Calculations with PBEsol in the unnamed code serve to establish the share of Sc replaced by In at which ScN (rock salt) attains a transverse speed of sound of 6.24 km/s, within 0.10 km/s. The available runs are restricted to the settings 0, 25, 50, 75 and 100 %.

The initial run is made at 50 % and gives 4.30 km/s. The value is too low, but one run alone does not indicate the direction of change, so a second run follows at 75 %, giving 3.79 km/s.

The last step led away from the target, so the search turns to the other side, at 25 %, which yields 5.05 km/s. The last step moved in the right direction but not far enough. The next run, at 0 %, goes further and gives 6.17 km/s. This lies within the tolerance, and the search is complete after four runs.